## Finding the biaxial strain in the (0001) plane at which HfS2 (CdI2 type) reaches a wanted maximum zone-centre phonon frequency without LO shift

We look for the biaxial strain in the (0001) plane at which HfS2 (CdI2 type) has a maximum zone-centre phonon frequency without LO shift of 322 cm⁻¹ (to within 1 cm⁻¹), using PBE+D3(BJ) in VASP. Runs can be performed at -2, -1, 0, +1 and +2 %, but not at any intermediate setting.

At -2 %, the first result is 344 cm⁻¹. The first run used an end setting of the range and gave a value that is too high, so only settings on one side remain. We therefore continue with -1 %, which gives 339 cm⁻¹. Fitting a straight line to the last two runs gives about +2.4 %. Running at +2 %, the nearest setting, yields 322 cm⁻¹. The result falls within the tolerance, and no further runs are needed.